Calculations with LAK in VASP 6.6.1, one candidate at a time, are used to find which of 10 crystals of three elements has a band gap of 0.80 eV, allowing 0.20 eV. The geometry of each crystal came from an earlier relaxation with PBEsol, a method other than the one used for the values here. The following table gives the known mean atomic mass for every candidate.

| candidate | mean atomic mass (u) |
|---|---|
| GaAlAs2 (R-3m) | 61.6 |
| Si3Pb3N8 (R3) | 58.4 |
| GaInAs2 (Pmn2_1) | 83.6 |
| TaNbN2 (P3m1) | 75.5 |
| Nb5Te2S2 (C2/m) | 87.1 |
| GaInSb2 (P3m1) | 107.0 |
| La3ScO6 (P3m1) | 55.8 |
| Al4NiPt3 (R3) | 94.0 |
| GeSiC2 (P6_3mc) | 31.2 |
| Si3GeO8 (Cmmm) | 23.7 |

The choice is guided by a trend seen in earlier results for crystals of three elements: those with a higher mean atomic mass mostly have a smaller band gap.

The search starts with Si3GeO8, which gives 5.08 eV.

The value lies above the target. A higher mean atomic mass is needed, and GaInAs2, with 83.6 u, gives 0.82 eV.

This is within the tolerance of the target value, so this crystal is the answer.